The exercise asked at which thickness of a film with (010) faces the surface energy of InSe (Pnnm) reached 0.424 J/m², within 0.008 J/m². Calculations with PBEsol in VASP were used to answer it. Runs could be carried out only at 5.5, 11.1, 16.6 and 22.1 Å, so the search was restricted to these settings.

At 16.6 Å, the first calculation gave 0.580 J/m².

Too high, but one run alone did not reveal which way to move. A run at 11.1 Å followed and gave 0.577 J/m².

The last step went the right way but not far enough, so the next run was made further on, at 5.5 Å. It gave 0.427 J/m².

With the result inside the tolerance around the target of 0.424 J/m², the search finished after three runs.